The question is which biaxial strain in the (001) plane brings the mean nearest-neighbour distance of Cs4CdPb3Br12 (Im-3m) to 3.1038 Å, within 0.0060 Å. Calculations with r2SCAN in VASP answer it. Runs are available only at -1.2, 0, +1.2 and +2.4 %.

Starting at 0 %, the calculation gives 3.1216 Å.

Stretching a crystal usually moves its atoms apart. With the value too high, the next run uses −1.2 % and gives 3.0940 Å. No setting meets the tolerance. The target 3.1038 Å lies between the results of the neighbouring settings −1.2 % and 0 %, but neither is close enough. The closest is −1.2 %, at 3.0940 Å. Linear interpolation between the two reaches the target at about −0.8 %.